## Search over thickness of a film with (110) faces for a target work function in TiNiCu (I4mm)

The aim is to determine the thickness of a film with (110) faces for which TiNiCu (I4mm) attains a work function of 4.452 eV, within a tolerance of 0.010 eV. The calculations are carried out in GPAW with PBE. Calculations are available only at the following settings: 4.4, 6.6, 8.9 and 11.1 Å.

The search begins at 4.4 Å, where the result is 4.325 eV. At the extreme setting used first, the value was too low. This leaves only the settings on one side to be tried. The run at 6.6 Å gives 4.458 eV. The run at 6.6 Å, giving 4.458 eV, satisfies the target of 4.452 eV. In all, two runs were made.